# Searching among single layers that contain selenium for a target electron affinity

Among 13 single layers that contain selenium, we look for an electron affinity of 4.76 eV, within 0.09 eV. The electron affinity of each candidate is calculated in turn, with r2SCAN in GPAW. Keep in mind that the structures were not relaxed with the same method: the relaxation was done with PBEsol.

The following table gives the band gap for each candidate, as obtained in earlier calculations.

```
candidate     band gap (eV)
MgBi2Se4                1.1
Hf2Sn2Se5S3             1.2
MgAl2Se4                2.0
In2Se3                  0.8
Sc2Te2Se                0.9
HfPtSe4                 0.4
HfSe2                   0.8
HgPSe2S                 1.9
Ga3Se2S                 2.7
ZrSn2Se6                0.6
MgIn2Se4                1.3
Zr2TiSnSe3S5            0.2
Sc2Se3                  1.7
```

Earlier results for single layers that contain selenium show that those with a larger band gap mostly have a smaller electron affinity. We use this to guide the choice.

The first candidate is HfSe2, and its electron affinity comes out as 4.95 eV.

Too high. We therefore choose Sc2Te2Se, with a larger band gap of 0.9 eV, and obtain 4.71 eV.

That is within the tolerance, so this crystal is the one we wanted.